In this example we want to find the biaxial strain in the (001) plane at which the density of HfGe3O8 (Cmmm) comes to 7.537 g/cm³, within 0.020 g/cm³. We answer this with calculations using PET-MAD-S 1.6 in UPET. Only -3.6, -2.4, -1.2 and 0 % are available as settings for the runs, and any answer must be chosen from among them.

At 0 %, the starting point of the search, the result is 7.174 g/cm³. With a value that is too low, we can use what physics tells us to pick the next setting. In this case stretching a crystal usually lowers its density, which points toward -1.2 %, and that setting gives 7.291 g/cm³. A linear estimate from the last two runs points to roughly -3.7 %. The nearest setting we can use is -3.6 %, which gives 7.524 g/cm³. With 7.524 g/cm³ at -3.6 %, we have reached the target of 7.537 g/cm³. The search took three runs.

It helps to see the runs side by side, so the table that follows collects them in the order we ran them.

| strain (%) | density (g/cm³) |
|---|---|
| 0 | 7.174 |
| -1.2 | 7.291 |
| -3.6 | 7.524 |